## Selection by maximum zone-centre phonon frequency without LO shift among crystals of space group Fm-3m

Target for this search: a maximum zone-centre phonon frequency without LO shift of 411.04 cm⁻¹, within 6.00 cm⁻¹, among 9 crystals of space group Fm-3m. The candidates are calculated one by one with PET-OMAD-S in UPET. Earlier calculations provide the mean nearest-neighbour distance for every candidate, as given in the following table.

| candidate | mean nearest-neighbour distance (Å) |
|---|---|
| ScPb2AsS6 | 2.560 |
| Sr6ZrO8 | 2.338 |
| Rb2SnCl6 | 2.696 |
| Li2TlBiCl6 | 2.960 |
| ScPb2BiS6 | 2.672 |
| ScPb2PS6 | 2.455 |
| Rb2PbCl6 | 2.777 |
| ScPb2SbS6 | 2.642 |
| Cs2TaBiS6 | 2.686 |

Among crystals of space group Fm-3m, a larger mean nearest-neighbour distance has in earlier results mostly gone with a lower maximum zone-centre phonon frequency without LO shift, and the selection is made accordingly.

First, Li2TlBiCl6 was calculated, giving 272.87 cm⁻¹.

Too low. Following the rule of thumb, Cs2TaBiS6 was chosen next for its smaller mean nearest-neighbour distance of 2.686 Å, and it gave 409.47 cm⁻¹.

The result matches the target of 411.04 cm⁻¹, so this is the crystal that was looked for. The search took two runs.